# Finding the biaxial strain in its plane at which TaSnSeS3 (single layer) has a given film height

The task is to find the biaxial strain in its plane at which TaSnSeS3 (single layer) has a film height of 3.042 Å. A deviation of 0.007 Å is allowed. Each run is a calculation with SevenNet-0, done in SevenNet. Only the following settings can be computed: 0, +1, +2 and +4 %.

The first setting is 0 %. The value there is 3.082 Å. Since the first run sits at the end of the range and gives a value that is too high, only one direction is open. We try +2 %. This gives 3.013 Å. Draw a straight line through the last two results. It meets the target near +1.2 %. We run at +1 %, the closest setting. The result is 3.046 Å. This meets the target of 3.042 Å within the tolerance. The search took three runs.